The aim was a band gap of 1.31 eV for Al3SbAs2 (P3m1), within 0.01 eV, by adjusting the strain along [0001] under uniaxial stress. All runs were G0W0@PBE calculations in ABINIT. For the geometries, I used structures that had been relaxed with PBEsol beforehand. Bear in mind that the only settings available for runs are -1.5, -0.75, 0 and +0.75 %.

The first run, at 0 %, gave 1.27 eV. Too low, then, though from one point there's no telling which way to go. I therefore did a second run at -1.5 %, which came out at 1.33 eV. Going by a straight line through the two most recent runs, the target should lie near -1.00 %. I used the nearest available setting, -0.75 %, which gave 1.30 eV. That falls within the tolerance, so no further runs were needed.